This section seeks the share of As replaced by Sb that brings the lattice parameter b of Ga5InAs3P3 (Pm) to 4.15 Å, within 0.01 Å. The calculations are done with PW91 in GPAW. Only the settings 0, 33.3, 66.7 and 100 % were available for the runs.

The first run, at 0 %, gives 4.04 Å. Because the opening run already used the outermost setting and came out too low, the search could move in one direction only. The next run used 66.7 %, with the result 4.15 Å. Since this result is close enough to the target of 4.15 Å, the search ends.